The task is to determine at which biaxial strain in its plane the band gap of InClO (single layer) comes to 2.42 eV within 0.01 eV. Each run is a PBE+D3(BJ) calculation in GPAW. The calculations were done on structures relaxed beforehand with a separate method, PBE. The setting cannot be varied freely here, because results can be obtained at -1.2, 0, +1.2 and +2.4 % and at no other values.

Starting at 0 %, we find 2.56 eV.

This is too high, and a single run does not tell us which way to go, so we make a second run at +2.4 %. It gives 2.42 eV.

This falls within the tolerance, and with it the search ends after two runs in all.